## Tuning the mean nearest-neighbour distance of GaSb (zinc blende) by strain along [001] under uniaxial stress

Calculations with PBEsol in VASP 6.6.1 were used to determine the strain along [001] under uniaxial stress for which GaSb (zinc blende) reaches a mean nearest-neighbour distance of 2.6463 Å, within 0.0006 Å. The available runs are restricted to 0, +1, +2 and +3 %, and intermediate settings were not computed.

Starting at +1 %, we obtain 2.6505 Å.

It is known that stretching a crystal usually moves its atoms apart. As the value so far is too high, the search turned to 0 %, where the result was 2.6466 Å. That is close enough to the target, 2.6463 Å, and the search stops here after two runs.